This entry determines, by LDA calculations in VASP 6.6.1, the pressure at which Al3GaB2N6 (P3m1) attains a volume per atom of 8.67 Å³ within 0.02 Å³. For this question I am restricted to runs at 0, 4, 8 and 12 GPa.

Beginning with 0 GPa, I get 8.95 Å³. With the value too high at this point, I use the fact that pressure lowers the volume per atom. Accordingly I run 8 GPa next, which gives 8.67 Å³. This meets the target of 8.67 Å³ within the tolerance, so no further run is needed.